Our goal: tune the pressure until the volume per atom of RbN3 (P4/mmm) comes to 15.50 Å³, to within 0.20 Å³. Each run is an SCAN calculation done in GPAW 26.7.0. The settings we can run are 0, 4, 8 and 12 GPa, and those are the only ones available to us.

First we try 0 GPa. The result is 19.05 Å³. The value so far is too high. We know that pressure lowers the volume per atom, so the next setting should be on the side this points to. That is 8 GPa, and it gives 15.41 Å³. That is within the tolerance of the target, so the search ends here.